**Minimum optical phonon frequency across crystals of the WC type that contain molybdenum: locating a target value**

The candidates are 10 crystals of the WC type that contain molybdenum, and the target is a minimum optical phonon frequency of 98.81 cm⁻¹, within 10.00 cm⁻¹. Calculations with PBEsol in VASP treat them one at a time.

The following table collects the mean nearest-neighbour distance of each candidate from earlier calculations.

```
candidate  mean nearest-neighbour distance (Å)
RuMo                                     2.710
NiMo                                     2.619
MoSb                                     2.711
AgMo                                     2.738
PtMo                                     2.756
MoB                                      2.259
MoGe                                     2.558
MoP                                      2.439
MoN                                      2.167
MoC                                      2.182
```

Among crystals of the WC type that contain molybdenum, a larger mean nearest-neighbour distance mostly goes with a lower minimum optical phonon frequency, according to earlier results. The search uses this trend to pick the next candidate. The search opens with MoGe, at 230.78 cm⁻¹. The value is too high, which points to a larger mean nearest-neighbour distance. The next candidate, AgMo at 2.738 Å, gives 96.01 cm⁻¹. The target of 98.81 cm⁻¹ is met by AgMo, at 96.01 cm⁻¹, after two runs.